Screening of films with (010) faces by minimum direct gap

A minimum direct gap of 2.98 eV, within 0.10 eV, is the target of this search among 12 films with (010) faces. For each candidate, the minimum direct gap is obtained from a separate r2SCAN calculation in the unnamed plane-wave code. The following table lists the mean nearest-neighbour distance of every candidate, as known from earlier calculations.

```
candidate        crystal structure    film  mean nearest-neighbour distance (Å)
Mg4ZnO5(010)                  Immm   4.2 Å                               2.0992
ScInN2(010)                   C2/m   8.1 Å                               2.1688
Al2In2PN3(010)                  Cm   7.0 Å                               1.9575
YSc2N3(010)                   C2/m  14.8 Å                               2.2099
InAgS2(010)                 Pna2_1   8.2 Å                               2.4448
Si2N2O(010)                 Cmc2_1   5.5 Å                               1.6261
MgSc2GeO6(010)              P2_1/c  10.6 Å                               1.9173
Na5LiC6(010)                  Imm2  12.1 Å                               1.8759
Li2O(010)                     Pnma   6.2 Å                               1.8555
Nb2AsP(010)                   Imm2   3.4 Å                               2.4410
Mg2SnS3(010)                  Immm   8.2 Å                               2.6227
Al6SbAs3P2(010)                 Cm  12.1 Å                               2.3957
```

Candidates are selected using a trend found in earlier results for films with (010) faces: those with a larger mean nearest-neighbour distance mostly have a smaller minimum direct gap.

The first candidate is InAgS2(010), for which a minimum direct gap of 1.65 eV is obtained. A smaller mean nearest-neighbour distance is sought in the next candidate because the last result lies below the target. This leads to ScInN2(010), with 2.1688 Å, which gives 0.19 eV. The result for ScInN2(010) moved away from the target, contrary to the rule of thumb, which shows that the mean nearest-neighbour distance is not the only factor. The search is continued. A smaller mean nearest-neighbour distance is sought in the next candidate because the last result lies below the target. This leads to Li2O(010), with 1.8555 Å, which gives 2.96 eV. With this result inside the tolerance, the crystal is identified as the one sought, after three runs.